### Biaxial strain in the plane normal to [001] needed for a chosen shortest interatomic distance in Pd (fcc)

This search uses r2SCAN in the unnamed plane-wave code to find out at which biaxial strain in the plane normal to [001] the shortest interatomic distance of Pd (fcc) comes to 2.761 Å, within 0.001 Å. For this, the options are 0, +0.5, +1, +1.5, +2, +2.5 and +3 %, with nothing outside that list.

The search opens with a run at 0 %. The result is 2.765 Å.
Run one used an extreme setting, and its value was too high. That leaves settings on one side only, and +1 % comes next, giving 2.758 Å.
A straight line through the last two runs reaches the target at about +0.57 %. The nearest available setting is +0.5 %, which gives 2.761 Å.
This is close enough to 2.761 Å, and the search ends.